The mean nearest-neighbour distance of InAgI2 (I4/mcm) as a function of the biaxial strain in the (110) plane

The aim of this part is to find the biaxial strain in the (110) plane at which the mean nearest-neighbour distance of InAgI2 (I4/mcm) reaches 3.080 Å, to within 0.001 Å, using r2SCAN calculations in GPAW. Only the settings -1, 0, +1 and +2 % were available for the runs.

The first run, at 0 %, gives 3.074 Å. It is known that stretching a crystal usually moves its atoms apart. As the current value was too low, this pointed towards +1 %, and that run returned 3.077 Å. A linear estimate from the last two runs puts the target near +2.0 %, so I chose the nearest available setting, +2 %, where the result is 3.081 Å. As this falls within the allowed deviation from 3.080 Å, the search stopped here, having taken three runs in total.